The question is at which biaxial strain in its plane the electron affinity of Bi2Te3 (single layer) reaches 4.658 eV, within 0.020 eV. Calculations with PBE in GPAW answer it. No settings other than 0, +0.75, +1.5 and +2.25 % were accessible to the calculations.

The first run, at 0 %, gives 4.492 eV. The first run, at the extreme end of the available settings, gives a value below the target, so only the settings on one side remain. The next is +1.5 %, which gives 4.697 eV. The results at 0 % and +1.5 % bracket the target. A run at +0.75 %, between the two, gives 4.594 eV. Neither +0.75 % nor +1.5 %, adjacent among the available settings, gives a result within the tolerance, although the target of 4.658 eV lies between them. The better of the two is +1.5 %, with 4.697 eV. A straight line through both results meets the target at roughly +1.22 %.

All runs are collected in the table below, in chronological order.

| strain (%) | electron affinity (eV) |
|---|---|
| 0 | 4.492 |
| 1.5 | 4.697 |
| 0.75 | 4.594 |